The goal is the pressure at which ScAl3N4 (Pm-3m) has a minimum direct gap of 4.14 eV, to within 0.01 eV. Runs use PBE0 in the unnamed plane-wave code. Structure relaxation was done earlier, with PBE. Settings available for runs: 0, 4, 8 and 12 GPa. Intermediate values are not covered.

The first run, at 0 GPa, gives 4.17 eV.

8 GPa is tried next and gives 4.11 eV. It was the only direction left, because the first run used an extreme setting and its value was too high.

A straight line through the last two runs reaches the target at about 4.0 GPa. The nearest available setting is 4 GPa, which gives 4.14 eV.

The search ends at 4 GPa with 4.14 eV, matching 4.14 eV, after three runs.